### Crystals of space group Amm2 that contain chlorine: selection by formation energy

Among 11 crystals of space group Amm2 that contain chlorine, one is sought whose formation energy equals -0.61 eV/atom within 0.07 eV/atom. Each candidate is calculated in turn with PET-MAD-S 1.6 in UPET.

The table below lists the mean nearest-neighbour distance of each candidate, taken from earlier calculations.

```
candidate     mean nearest-neighbour distance (Å)
Ag2BrCl                                     2.807
Cs2Sn2Br3Cl3                                2.936
CsRbSr2Cl6                                  2.987
Cu2BrCl                                     2.540
Li5PS4Cl2                                   2.225
Ag5PS4Cl2                                   2.345
K5PS4Cl2                                    2.655
CsK2NaCl4                                   3.008
In5PS4Cl2                                   2.567
Cs2Pb2Br3Cl3                                3.055
CsPbCl3                                     3.005
```

The choice is guided by earlier results for crystals of space group Amm2 that contain chlorine, in which a larger mean nearest-neighbour distance was mostly accompanied by a lower formation energy. Starting with Cs2Sn2Br3Cl3, the search obtains a formation energy of -1.57 eV/atom. The value falls short of the target. The next choice is In5PS4Cl2, which has a smaller mean nearest-neighbour distance of 2.567 Å, and the calculation gives -0.57 eV/atom. Since this result is within the tolerance of the target value, the search among the candidates is complete.